# NaCl (rock salt): control of the Debye temperature by variation of the share of Cl replaced by I

Calculations with PBEsol, performed in VASP, are used to find the share of Cl replaced by I that brings the Debye temperature of NaCl (rock salt) to 165.7 K within 7.0 K. The settings accessible to the calculations are restricted to 0, 25, 75 and 100 %.

The first calculation, at 25 %, gives 244.6 K. The result exceeds the target. The direction of change cannot be inferred from one run alone, so a second run is made at 75 %. It gives 179.2 K. Since the last step was in the right direction but insufficient, the setting is moved on to 100 %, giving 162.6 K. This is within the tolerance of the target, 165.7 K, and the search was ended after three runs.